At which strain along [1-100] under uniaxial stress does the density of ZrWC2 (P-6m2) reach 10.65 g/cm³, within 0.01 g/cm³? Calculations with PBEsol in VASP answer this. Runs are possible only at -1.2, 0, +1.2 and +2.4 %.

First run: 0 %, giving 10.74 g/cm³. Next is +2.4 %, chosen because stretching a crystal usually lowers its density and the value so far is too high. It gives 10.60 g/cm³. Following a straight line through the last two runs leads to about +1.5 %. At +1.2 %, nearest to that, the result is 10.67 g/cm³. Between +1.2 % and +2.4 % lies the target, 10.65 g/cm³, but neither of these neighbouring settings comes within the tolerance. +1.2 % gives the closest result, 10.67 g/cm³. Interpolating linearly between the two results gives an estimate of about +1.5 %.